### On the biaxial strain in the (0001) plane required for a prescribed density of SrCa2As2 (P-3m1)

At which biaxial strain in the (0001) plane does the density of SrCa2As2 (P-3m1) come to 3.30 g/cm³, within 0.01 g/cm³? This is determined from mBEEF calculations carried out in VASP. Within the present scheme, calculations are possible exclusively at -2.4, -1.2, 0, +1.2 and +2.4 %.

The search begins at −2.4 %, where the value is 3.46 g/cm³. The current value is too high. It is known that stretching a crystal usually lowers its density. The search therefore moves to 0 %, which yields 3.39 g/cm³. A linear estimate from the last two runs gives about +3.1 %. Since +2.4 % is the nearest available setting, it is used next, yielding 3.29 g/cm³. This value meets the target of 3.30 g/cm³ within the tolerance, and no further run is needed.